Using VASP with PBEsol, we search for the biaxial strain in the (0001) plane at which the volume per atom of CoNi3Si4 (R3) equals 10.81 Å³ within 0.01 Å³. Calculations are possible at -1.5, -1, -0.5 and 0 %, but not at any setting in between.

At 0 %, the first calculation gives 10.93 Å³. The current value is too high, and stretching a crystal usually gives it more volume. This points towards −1 %, where the result is 10.81 Å³. This is within the tolerance, so the search stops here.